### Pressure as a control on the mean nearest-neighbour distance of BaO (rock salt)

We ask at which pressure the mean nearest-neighbour distance of BaO (rock salt) reaches 2.7217 Å, within 0.0030 Å, and answer this with rigid-ion Morse calculations in LAMMPS 22 Jul 2025. It should be kept in mind that the calculations were restricted to 0, 1, 2 and 4 GPa.

A first calculation at 0 GPa gives a value of 2.7506 Å. The current value is too high, and the physics offers a clear guide here: pressure usually brings the atoms closer together. Following this, the search turns to 2 GPa, where the value is 2.7212 Å. That result is close enough to the target, so no further runs are needed. In total the search took two runs. To reach exactly 2.7217 Å, an interpolation between the runs suggests a setting of about 1.97 GPa.